### Tuning the minimum optical phonon frequency of TaB2 (P6/mmm) by biaxial strain in the (0001) plane

Using PBE in GPAW, we search for the biaxial strain in the (0001) plane at which TaB2 (P6/mmm) has a minimum optical phonon frequency of 400.88 cm⁻¹, to within 0.90 cm⁻¹. Calculations are available only at -0.75, 0, +0.75 and +1.5 %.

Starting at +0.75 %, we obtain 393.33 cm⁻¹. Since the result falls short of the target and the direction of change is not yet known, a second run follows at -0.75 %, yielding 405.45 cm⁻¹.

A straight line through the two most recent points meets the target near -0.18 %. The run at 0 %, the nearest possible setting, yields 401.20 cm⁻¹. With this, the search for 400.88 cm⁻¹ is complete after three runs.